# Finding the biaxial strain in the (001) plane that gives Sc2SiGeO7 (Cm) a chosen band gap

For Sc2SiGeO7 (Cm), I searched for the biaxial strain in the (001) plane that gives a band gap of 6.63 eV within 0.01 eV, using calculations with HSE06 in the unnamed plane-wave code. The crystal structures used here had already been relaxed with PBEsol. Only -1.6, -0.8, 0, +0.8 and +1.6 % could be used as settings in my runs.

My first run, at -0.8 %, gave 6.60 eV. The value was below the target, but with only one run I did not know in which direction to change the setting. I therefore tried 0 % next and got 6.54 eV.

The last step went the wrong way, so I went to -1.6 % on the other side. This gave 6.64 eV. The result is within the tolerance, which ended the search after three runs. From an interpolation between the runs, 6.63 eV itself would be reached at about -1.400 %.